# Searching films that contain fluorine for a wanted ionisation energy

Among 15 films that contain fluorine, I searched for one with an ionisation energy of 8.4 eV, to within 0.2 eV, calculating candidates one by one with PBEsol in Quantum ESPRESSO 7.5.

The band gap of each candidate is known from earlier calculations:

| candidate | crystal structure | film | band gap (eV) |
|---|---|---|---|
| CaZnF4(010) | Cmmm | 10.6 Å | 4.317 |
| ZnPbPF(100) | P4/nmm | 5.9 Å | 0.772 |
| LaSeF(11-20) | P6_3/mmc | 4.2 Å | 1.849 |
| SrBrF(100) | P4/nmm | 8.4 Å | 4.368 |
| Sr10H2N5F3(001) | – | 13 Å, H at the surface | 1.319 |
| Li4NF(001) | I4_1/a | 7.4 Å | 0.958 |
| NaAgH2F4(010) | C2/m | 3.5 Å | 3.228 |
| LaTeF(100) | P4/nmm | 4.3 Å | 2.047 |
| RbNaF2(110) | P4/mmm | 7.9 Å | 4.530 |
| CsRbTiF6(11-20) | P3m1 | 6.0 Å | 5.028 |
| Cs2NiF6(110) | Fm-3m | 6.2 Å | 1.787 |
| Ca2HF3(010) | – | 7 Å, H at the surface | 4.638 |
| MgF2(110) | – | 10 Å, F at the surface | 5.886 |
| KHF2(100) | I4/mcm | 11.2 Å | 6.896 |
| BaCdAsF(100) | P4/nmm | 8.8 Å | 0.965 |

Earlier results for films that contain fluorine show that those with a larger band gap mostly have a higher ionisation energy. I use this to guide the choice.

Starting with ZnPbPF(100), I obtain an ionisation energy of 4.8 eV. That is too low, so I take a crystal with a larger band gap: RbNaF2(110), with 4.530 eV. It gives 5.6 eV. The result is too low. Next is KHF2(100), whose band gap is larger at 6.896 eV, and it gives 8.3 eV. That matches the target of 8.4 eV, so the search ends here after three runs.